We want a crystal with an in-plane Young's modulus of 33 N/m, to within 1 N/m, from a list of 10 sheets that contain indium. The calculations, with SevenNet-0 in SevenNet, go one candidate at a time.

Earlier calculations already provide the mean nearest-neighbour distance of each candidate, as listed below.

| candidate | mean nearest-neighbour distance (Å) |
|---|---|
| GaIn3Te4 | 2.780 |
| InS | 2.554 |
| In6TeSe3S2 | 2.651 |
| InBiTe3 | 3.023 |
| Al4In2TeSe3S2 | 2.451 |
| InBr | 3.096 |
| InCl | 2.907 |
| InBiS3 | 2.669 |
| Al5InTeSe3S2 | 2.434 |
| GaInSe2 | 2.593 |

In earlier results for sheets that contain indium, the mean nearest-neighbour distance and the in-plane Young's modulus have mostly moved in opposite directions, so that a larger mean nearest-neighbour distance meant a lower in-plane Young's modulus. The search follows this trend.

The first candidate is Al5InTeSe3S2, whose in-plane Young's modulus comes out at 51 N/m.

Too high, so we move to a larger mean nearest-neighbour distance. The choice is InBiS3, whose mean nearest-neighbour distance is 2.669 Å, and its result is 47 N/m.

The last result lies above the target, which calls for a larger mean nearest-neighbour distance. The candidate InCl, at 2.907 Å, yields 9 N/m.

A straight line through the last two results puts the target at a mean nearest-neighbour distance of about 2.757 Å. Of the candidates left, GaIn3Te4 comes nearest (2.780 Å), and it gives 30 N/m.

No crystal turns up at the end of this search. What the calculations have shown, combined with the rule used to pick candidates, is that the right mean nearest-neighbour distance should fall between 2.669 Å and 2.780 Å. None of the candidates still untested has a value in that interval. Among the four runs carried out, GaIn3Te4 came nearest, at 30 N/m.